## Finding the strain along [100] under uniaxial stress that gives W3MoTe4Se4 (Cm) a set volume per atom

At which strain along [100] under uniaxial stress does the volume per atom of W3MoTe4Se4 (Cm) come to 22.79 Å³? We accept results within 0.02 Å³. The calculations use MACE-MPA-0+D3(BJ) in MACE 0.3.16. Only the following settings are possible for the runs: -1, 0, +1 and +2 %.

We start at +2 %. The result is 23.11 Å³. The value so far is too high. We know that stretching a crystal usually gives it more volume. So the next run used 0 %. It gave 22.79 Å³. That is close enough to the target of 22.79 Å³. The search stops here.